In this exercise I search 8 crystals that contain cadmium for a maximum zone-centre phonon frequency without LO shift of 354.14 cm⁻¹, within 8.00 cm⁻¹, calculating one candidate at a time with PBE+D4 in VASP 6.6.1. The mean atomic mass of each candidate is already known and listed below.

```
candidate,mean atomic mass (u)
CsCdF3 (cubic perovskite),60
KCdF3 (cubic perovskite),42
ZnCdSe2 (P3m1),84
RbCdF3 (cubic perovskite),51
Cd2TeSe (P-4m2),108
Cd2TeS (P3m1),96
ZnCdO2 (P3m1),52
CaCdBr4 (P2/m),79
```

For crystals that contain cadmium, a higher mean atomic mass has mostly gone with a lower maximum zone-centre phonon frequency without LO shift in earlier results, and this guides my choice.

My first calculation is for ZnCdO2, which gives 528.30 cm⁻¹.

This is too high, so I take a crystal with a higher mean atomic mass next: ZnCdSe2, whose mean atomic mass is 84 u. It gives 209.34 cm⁻¹.

This is too low, so I take a crystal with a lower mean atomic mass next: CsCdF3, whose mean atomic mass is 60 u. It gives 358.42 cm⁻¹.

That fits 354.14 cm⁻¹ within the tolerance, and the search ends after three runs.